Target: an effective hole mass of 2.58 mₑ, within 0.02 mₑ, for HfSiCO6 (P1). Setting varied: biaxial strain in the (100) plane. Method: PBE in CP2K 2026.2. Structures come from a prior relaxation with PBEsol. Calculations are available only at 0, +1, +2 and +3 %.

A first calculation at 0 % returns 2.85 mₑ. An extreme setting was tried first and returned a value above the target. The search continues on the one side left, with +2 %, which gives 2.58 mₑ. The result lies close enough to 2.58 mₑ, within the tolerance, and the search is complete.